For GeSnO4 (Pmn2_1), we want to find the biaxial strain in the (010) plane at which the mean nearest-neighbour distance comes to 1.9222 Å, within 0.0004 Å. We answer this with calculations using rigid-ion Morse in LAMMPS 22 Jul 2025. To answer this, we work with a short list of settings: -3, -2, -1 and 0 %. No other settings can be used for the runs.

We begin at 0 %. This first run gives 1.9250 Å.

Let us use what we know from physics. The current value is too high, and stretching a crystal usually moves its atoms apart. That points us toward −1 %, and the calculation gives 1.9220 Å.

Because this is within the tolerance, the search is finished after two runs.

Interpolating between our results, we find that the value would be exactly 1.9222 Å at about −0.93 %.